For CaCN2 (R-3m), which biaxial strain in the (0001) plane gives a maximum zone-centre phonon frequency without LO shift of 2066.1 cm⁻¹? A result within 0.8 cm⁻¹ counts. We find out with PBEsol in VASP. The calculations can be done at -1, -0.5, 0, +0.5 and +1 %. No other settings are available.

First run: at 0 %, we get 2073.6 cm⁻¹. That is too high. One run does not tell us which way to go, so we try a second setting, -1 %. It gives 2081.2 cm⁻¹. Using a straight line through the last two runs, we expect the target near +0.99 %. The closest setting is +1 %, and it gives 2066.1 cm⁻¹. This is close enough to the target of 2066.1 cm⁻¹, and we stop after three runs.